### Pressure needed for a given lattice parameter c in Be4Te3Se (P-4m2)

The aim is to find the pressure at which Be4Te3Se (P-4m2) has a lattice parameter c of 10.8938 Å, within 0.0100 Å. Method: HSE06 in VASP. The search is limited to 0, 2, 4 and 6 GPa, as runs at other settings are not possible.

The search starts at 0 GPa, with a result of 11.0010 Å. So far the result is too high. Because pressure usually shortens the lattice parameters, the search moves to 4 GPa, which gives 10.7969 Å. The last two results, joined by a straight line, hit the target at about 2.1 GPa. A run at 2 GPa, the nearest setting, gives 10.8930 Å. That result is close enough to 10.8938 Å. The search stops after three runs.